Here we have 16 crystals of four elements. We want one whose elastic constant C13 is 119.36 GPa, give or take 6.00 GPa. The runs use MACE-MPA-0 in MACE, one candidate at a time. The volume per atom of every candidate is known from earlier calculations. Here they are.

\begin{tabular}{lrr}
\hline
candidate & structure & volume per atom (Å³) \\
\hline
TiTaNbCo9 & P4mm & 12.0 \\
ZrHfTiN3 & P3m1 & 11.2 \\
MgHfAl2O6 & P4/mmm & 9.7 \\
TiTaNbRu9 & P4mm & 14.8 \\
Al3Ga3AsP5 & P3m1 & 21.3 \\
Co3Ni3WMo & P-6m2 & 11.7 \\
AlGaIn2Sb4 & P3m1 & 32.8 \\
YScIn2O6 & R3 & 13.4 \\
HfAl2SnO6 & P4/mmm & 10.4 \\
SrCaCu2O4 & P4/mmm & 12.8 \\
Mg2ScAl3O8 & R-3m & 10.3 \\
YTaNi2Sn2 & R3m & 19.6 \\
BSbAsP & R3m & 20.4 \\
Hf2SiSnO8 & I-4m2 & 12.3 \\
CsRbICl & P4mm & 49.5 \\
Al2GaB3As6 & P3m1 & 18.6 \\
\hline
\end{tabular}

We choose the next candidate with a rule from earlier results. For crystals of four elements, the elastic constant C13 is mostly lower when the volume per atom is larger. Our first choice is BSbAsP. The calculated elastic constant C13 is 22.73 GPa. The value is below the target. Next comes MgHfAl2O6, whose volume per atom is smaller at 9.7 Å³. The result is 120.17 GPa. It is within the tolerance, so the search ends with this crystal.